The target is an in-plane stress of 1.2 GPa for Cd2TeSe (P3m1), with a tolerance of 0.1 GPa. The setting varied is biaxial strain in the (0001) plane, and each point is calculated with PBEsol in GPAW 26.7.0. Runs are restricted to -1.6, -0.8, +0.8 and +1.6 %, with no intermediate settings possible.

We start at +0.8 % and obtain 0.6 GPa. Because more stretching needs more tensile stress, a value that is too low points to +1.6 % as the next setting. That run gives 1.2 GPa. That matches the target of 1.2 GPa within the tolerance, and the search stops here.